Looking through crystals that contain oxygen for a crystal of the right Young's modulus

Among 9 crystals that contain oxygen, the goal is a Young's modulus of 238.88 GPa, within 7.00 GPa. Candidates are calculated individually with PBE using the unnamed code. From earlier calculations, the formation energy of each candidate is already known:

```
candidate  structure  formation energy (eV/atom)
TiSiO4          Cmmm                     -2.7506
ScBS2O            Cc                     -1.7139
Zr2TiSiO8       Cmmm                     -2.9748
GaInO3           R-3                     -1.6401
CeSnO4      I4_1/amd                     -2.3020
Sr2TiSnO6     P4/mmm                     -2.6362
Li2ZnSeO      P4/mmm                     -1.3039
AlGaIn2O6      P-6m2                     -1.9583
HfNiO3           R-3                     -2.2075
```

Earlier results show that, for crystals that contain oxygen, those with a higher formation energy mostly have a lower Young's modulus. The choice of candidates follows this. I started with Li2ZnSeO, whose Young's modulus comes out as 113.00 GPa. This is too low. Going to a lower formation energy leads to HfNiO3, at -2.2075 eV/atom, which gives 172.20 GPa. Too low, so the next choice is Sr2TiSnO6, whose formation energy is lower at -2.6362 eV/atom. The result is 239.10 GPa. So this is the one, and the search ends after three runs.